Search over biaxial strain in the (0001) plane for a target strain normal to the plane of Hf2Be2AlSb (P-6m2)

The target is a strain normal to the plane of -1.26 % for Hf2Be2AlSb (P-6m2), with a tolerance of 0.20 %. The setting varied is biaxial strain in the (0001) plane, and each point is calculated with PET-OMAD-S in UPET. Calculations are available only at -1.6, -0.8, +0.8 and +1.6 %.

We start at +1.6 % and obtain -2.44 %.

The current value is too low. It is known that a crystal that is stretched in a plane usually gets thinner across it. Accordingly, +0.8 % comes next and yields -1.37 %.

This is within the tolerance, so the search ends after two runs.